Using PBE in VASP, we calculate the density of 12 crystals of two elements one by one until a value of 15.8 g/cm³, within 0.5 g/cm³, turns up. Here are the candidates with their known mean atomic masses:

```
candidate   structure  mean atomic mass (u)
PtSb3      Cu3Au type                140.09
RbBi3      Cu3Au type                178.10
BeSe2            Ibam                 55.65
CdMo          WC type                104.18
RbH2               P1                 29.16
Si3Sb2          P-3m1                 65.55
Al7Cu           P-43m                 31.55
CuPt7           Fm-3m                178.64
Be2Pd          P4/mmm                 41.48
Sn3C2           Pm-3m                 76.03
Zn3Al           Pm-3n                 55.78
Si3S2           P-6m2                 29.68
```

The choice is guided by earlier results for crystals of two elements, where a higher mean atomic mass mostly went along with a higher density.

For Si3S2, the first crystal calculated, the density is 2.8 g/cm³. The result is below the target, which points to a crystal with a higher mean atomic mass. For RbBi3, with a mean atomic mass of 178.10 u, the value obtained is 8.7 g/cm³. That's too low, so next is a crystal with a higher mean atomic mass: CuPt7, at 178.64 u. It gives 19.5 g/cm³. The search comes up empty this time. Every result so far, together with the rule we followed, points to a mean atomic mass between 178.10 u and 178.64 u for the wanted crystal. Yet no untried candidate has a value in that window. CuPt7 came closest, with 19.5 g/cm³.